We're looking among 11 crystals that contain tin for one with a formation energy of -0.894 eV/atom, give or take 0.090 eV/atom. Each candidate is calculated with PBEsol in CP2K, one after the other.

Earlier calculations give us the mean nearest-neighbour distance for each candidate. They are collected here:

\begin{tabular}{lr}
\hline
candidate & mean nearest-neighbour distance (Å) \\
\hline
LiAgSn2 (P-3m1) & 2.766 \\
HfSnS4 (Cmmm) & 2.513 \\
Si2Sn (I4/mmm) & 2.661 \\
ZrHf2SnO8 (Pmm2) & 2.051 \\
ZrHfSn2S8 (C222) & 2.529 \\
TiSnPb2O6 (R3m) & 2.100 \\
PtSnO2 (R-3m) & 2.068 \\
Ti6AlSnC2 (Fm-3m) & 2.265 \\
Pd5SnPb (R3m) & 2.672 \\
CoSn (NiAs type) & 2.586 \\
Ti2SnPb3O9 (P4/mmm) & 2.139 \\
\hline
\end{tabular}

Among crystals that contain tin, a larger mean nearest-neighbour distance has mostly gone with a higher formation energy in earlier results, so we can use the mean nearest-neighbour distance as a guide.

First we calculate Ti2SnPb3O9. The result is -2.029 eV/atom.

We're under the target, so the next candidate should have a larger mean nearest-neighbour distance. ZrHfSn2S8 has 2.529 Å, and it comes out at -0.807 eV/atom.

So this crystal is the match, and the search ends after two runs.